# Setting the biaxial strain in the (001) plane to obtain a given density for Ta3Nb3C2N4 (Cm)

Calculations with PET-OMat-S in UPET locate the biaxial strain in the (001) plane at which the density of Ta3Nb3C2N4 (Cm) comes to 11.108 g/cm³, accepting a deviation of 0.020 g/cm³. We compute this quantity only at -1, 0, +1 and +2 %.

The search begins at 0 %, which yields 11.372 g/cm³. Because stretching a crystal usually lowers its density and the present value is too high, we choose +2 % as the next setting. It gives 11.107 g/cm³. The result meets the tolerance, and no further runs are needed. By interpolation between the runs, the exact target of 11.108 g/cm³ corresponds to about +1.99 %.